At which share of O replaced by F does the lattice parameter b of Si3GeO8 (C2/m) reach 5.49 Å, within 0.01 Å? We answer this with PBE calculations in the unnamed code. The available settings are 0, 4.17, 6.25 and 12.5 %. No other settings can be run.

The first run, at 6.25 %, gives 5.55 Å. That is too high. We need a second point to see the trend and choose 12.5 %. The result is 5.61 Å.

A linear estimate from the last two runs points to about 0.0 %. We run the nearest setting, 0 %, and get 5.49 Å. That matches 5.49 Å within the tolerance, and the search is done.